This section follows a search for the strain along [11-20] under uniaxial stress at which the volume per atom of BaFe2S4 (P6_322) equals 24.656 Å³ within 0.020 Å³, using PBEsol in GPAW. Runs exist for -2, -1, 0, +1 and +2 % and for no other settings, so the question has to be answered on this grid.

The first run, at +2 %, gives 24.772 Å³.

Our current result is too high. We know from physics that stretching a crystal usually gives it more volume. This points to 0 % as the next setting, and the calculation gives 24.565 Å³.

A linear estimate based on the last two runs places the target at roughly +0.9 %. At +1 %, the closest setting we can use, the result is 24.659 Å³.

This is within the tolerance of the target, so the search ends here.